**Picking a crystal with a set band gap from crystals of four elements**

Which of these 9 crystals of four elements has a band gap of 3.42 eV, give or take 0.20 eV? One candidate at a time, PBEsol calculations in CP2K 2026.2 answer that. For the structures themselves, a prior relaxation with r2SCAN was used.

Each candidate's mean atomic mass is already available and listed here.

| candidate | mean atomic mass (u) |
|---|---|
| GaIn2B3Sb6 (P3m1) | 88.5 |
| LaYAl2O6 (R32) | 37.8 |
| KScHf2O6 (P4/mmm) | 53.7 |
| PdPtSiGe (Pmn2_1) | 100.6 |
| MgHf2ZnO6 (R3) | 54.3 |
| Li2TaNbO6 (R3) | 38.4 |
| KNaTeO3 (P3) | 39.6 |
| HfTaVN3 (P-6) | 75.4 |
| InPbAsSe (R3m) | 119.0 |

The choice is guided by a trend seen in earlier results for crystals of four elements: a higher mean atomic mass mostly goes with a smaller band gap. First up is Li2TaNbO6, which gives 3.63 eV. Too high. Moving to a higher mean atomic mass, the next candidate is KNaTeO3 at 39.6 u, giving 3.38 eV. It falls within the tolerance, so the crystal has been found.